We search for the pressure that brings the lattice parameter a of Ti2V2AlN3 (P6_3mc) to 2.90 Å within 0.01 Å, using PET-OMAD-S in UPET 0.3.1. Runs are available at 0, 4, 8 and 12 GPa and at no other setting.

A first calculation at 0 GPa gives 2.92 Å.

With the value too high, the study turns to the side that the physics favours, because pressure usually shortens the lattice parameters. It runs 8 GPa and obtains 2.88 Å.

The linear estimate from the last two runs points to about 4.0 GPa, so we run at 4 GPa, the closest available setting. It yields 2.90 Å.

This falls inside the tolerance, and no further run is needed.